### MnGa (P4/mmm): pressure needed for a given Fermi velocity

At which pressure does MnGa (P4/mmm) have a Fermi velocity of 5.108 ×10⁵ m/s? Tolerance 0.009 ×10⁵ m/s. Runs use AM05 in Elk. Structures were relaxed beforehand with a different method, PBE. We can compute at 0, 3, 6 and 9 GPa and at no other settings.

Started at 6 GPa. Result: 5.068 ×10⁵ m/s. Too low. One run does not show which way to go. Second run at 0 GPa: 4.923 ×10⁵ m/s.

By a straight line through the last two points, the target lies at about 7.7 GPa. The run at 9 GPa, the closest setting available, gives 5.111 ×10⁵ m/s. The result is within the tolerance. The search is finished after three runs.